# Data on Na4ZrCO6 (C2): density versus biaxial strain in the (010) plane

The aim here is to find the biaxial strain in the (010) plane at which the density of Na4ZrCO6 (C2) reaches 2.767 g/cm³ within 0.005 g/cm³, using PBE calculations in VASP. Runs are available at -1.5, 0, +1.5 and +3 % and at no other settings, which means the setting in question can only be one of these.

At 0 %, the first value obtained is 2.734 g/cm³.

It is known that stretching a crystal usually lowers its density. With the current value too low, this pointed the search toward -1.5 %, and the run there gave 2.768 g/cm³. Since the value is within the tolerance, the search ends at this run, having used two runs in total.